At what strain along [001] under uniaxial stress does the uniaxial stress of Y3Si6N11 (P4bm) reach −2.96 GPa, within 0.60 GPa? We answer this with PBE calculations in VASP 6.6.1. The settings open to us are limited to -2, -1, +1 and +2 %.

At +2 % the result is 5.76 GPa.

Because more stretching needs more tensile stress, a result that is too high calls for a move towards +1 %. That run gives 2.88 GPa.

From the last two runs, a linear estimate gives roughly −1.0 %. The run at −1 %, the closest available, yields −2.90 GPa.

That is within the tolerance of the target, so the search stops here.